The pressure at which Al3InAs2P2 (Pmm2) reaches a target mean nearest-neighbour distance

The question was at which pressure the mean nearest-neighbour distance of Al3InAs2P2 (Pmm2) comes to 2.436 Å, within 0.001 Å. We answered it with PBE calculations in GPAW. No setting other than 0, 0.5, 1 and 1.5 GPa is accessible to the calculations.

The initial run at 0 GPa resulted in 2.448 Å.

So far the result is too high. It is known that pressure usually brings the atoms closer together. The search therefore moves to 1 GPa. There the value is 2.436 Å. This lies within the tolerance of the target value. No further runs are needed.